# Finding the biaxial strain in its plane that gives Mo3Se2S4 (single layer) a chosen minimum direct gap

The question is at which biaxial strain in its plane the minimum direct gap of Mo3Se2S4 (single layer) reaches 1.73 eV, within 0.01 eV. Calculations with PBE in VASP are used to answer it. The geometries used here come from an earlier relaxation with LDA. No settings other than -1, -0.5, 0, +0.5 and +1 % can be run.

The first setting tried is 0 %. It gives 1.79 eV. The result lies above the target. A single run gives no direction, so the next run is at -0.5 %. This yields 1.85 eV. A linear estimate from the last two results points to about +0.50 %. The closest setting that can be used is +0.5 %. It yields 1.73 eV. This result is within the tolerance. No further run is needed.

The complete sequence of runs is given in the table that follows.

```json
[
  {"strain (%)": 0, "minimum direct gap (eV)": 1.79},
  {"strain (%)": -0.5, "minimum direct gap (eV)": 1.85},
  {"strain (%)": 0.5, "minimum direct gap (eV)": 1.73}
]
```